## Which share of Pb replaced by Sn gives CsPbF3 (cubic perovskite) the band gap we want

At what share of Pb replaced by Sn does CsPbF3 (cubic perovskite) reach a band gap of 1.513 eV, to within 0.040 eV? I run PBE calculations in CP2K 2026.2 to answer that. The structures come from an earlier relaxation with PBEsol, not with the method used here. The available runs cover 0, 25, 50, 75 and 100 %, with nothing in between.

The first result, at 0 %, is 2.590 eV. The first run was made at an extreme of the available settings, and the value obtained was too high. Only the settings on one side therefore remain, and 25 % is taken next. It gives 2.187 eV. The linear estimate from the last two runs puts the target at about 67 %. At 75 %, the closest setting I can use, the value is 1.647 eV. The last step goes the right way but not far enough, so I move on to 100 %. It gives 1.427 eV. Although 1.513 eV falls between the results for the neighbouring settings 75 % and 100 %, neither of them comes within the tolerance, so the search ends without a match. Of the two, 100 % comes closest with 1.427 eV, and interpolating linearly between them puts the target near 90 %.